**Finding the strain along [001] under uniaxial stress that gives Nb2CN (P4/nmm) the wanted volume per atom**

For Nb2CN (P4/nmm), the volume per atom is to be brought to 10.98 Å³, within 0.01 Å³, by varying the strain along [001] under uniaxial stress. Calculations with PBE in VASP 6.6.1 supply the values. Runs can be performed at -2.4, -1.6, -0.8 and 0 % and at no other settings.

Run one is made at 0 % and gives 11.04 Å³.

The current result is too high, and stretching a crystal usually gives it more volume. This points to -1.6 % as the next setting. The run there gives 10.91 Å³.

By a linear estimate from the two most recent runs, the target lies at about -0.74 %. At -0.8 %, the nearest available setting, the result is 10.97 Å³.

This meets the tolerance. The search is complete.

For reference, the runs are tabulated below in the sequence in which they were carried out.

```
strain (%)  volume per atom (Å³)
0                          11.04
-1.6                       10.91
-0.8                       10.97
```